The question is which thickness of a film with (100) faces brings the band gap of MgGeO3 (C2/m) to 2.13 eV, with a tolerance of 0.01 eV. It is answered with PBEsol calculations in GPAW 26.7.0. Results can be obtained for 5.3, 10.7, 16 and 21.3 Å, and for no setting in between or beyond.

The first run, at 21.3 Å, gives 2.17 eV.

The first run used the setting at one end of the range. Its value was too high. Only settings on one side are left, so 10.7 Å is next. It gives 2.05 eV.

Since the results at 10.7 Å and 21.3 Å bracket the target, 16 Å is chosen next and gives 2.13 eV.

The result lies close enough to the target of 2.13 eV, so no further run is needed.